The maximum gap near the Fermi level of MgZn2O3 (Cm) as a function of share of Zn replaced by In

For MgZn2O3 (Cm), we need the share of Zn replaced by In at which its maximum gap near the Fermi level comes to 1.12 eV within 0.04 eV. We find it with PBEsol runs in VASP 6.6.1. Only the settings 0, 8.33, 12.5 and 25 % are available for runs.

First, at 0 %: 1.39 eV.

Since the opening run used a limiting setting and its value was too high, only one side is left to try. Running 8.33 % next gives 1.12 eV. This lies within the tolerance of the target, so the search ends after two runs.